Setting the biaxial strain in the (001) plane for a given density of TaNbN (Cm)

This page records a search for the biaxial strain in the (001) plane that gives TaNbN (Cm) a density of 11.75 g/cm³, within 0.03 g/cm³. All runs were made with PET-OMAD-S in UPET 0.3.1. The runs are restricted to 0, +1.5, +3 and +4.5 %.

At +1.5 %, a value of 11.93 g/cm³ is found in the first run. Because stretching a crystal usually lowers its density, a value that is too high indicates on which side the next setting should lie. The setting +4.5 % was taken and yielded 11.56 g/cm³.

The last two runs are joined by a straight line, which meets the target at about +3.0 %. The nearest setting, +3 %, gives 11.75 g/cm³. This result is accepted, as it falls within the tolerance of the target. The search required three runs.

The runs described in this section are listed below in chronological order.

```
strain (%)  density (g/cm³)
1.5                   11.93
4.5                   11.56
3                     11.75
```